## A search over the biaxial strain in the (0001) plane for a desired in-plane stress in Al2O3 (R-3c)

For Al2O3 (R-3c), the biaxial strain in the (0001) plane is to be found at which the in-plane stress equals 3.7 GPa within 0.9 GPa. To this end, a series of calculations is performed in VASP with PBE. Runs were possible at -1.6, -0.8, +0.8 and +1.6 % only, and the discussion below is confined to these settings.

The first calculation, at −0.8 %, gives −4.5 GPa. At +1.6 %, the calculation gives 8.3 GPa. This setting was selected because the preceding value was too low and because more stretching needs more tensile stress. The straight line defined by the last two results crosses the target at roughly +0.74 %. The run at +0.8 %, the nearest setting, gives 4.3 GPa. This lies within the tolerance, and the search therefore ends after three runs.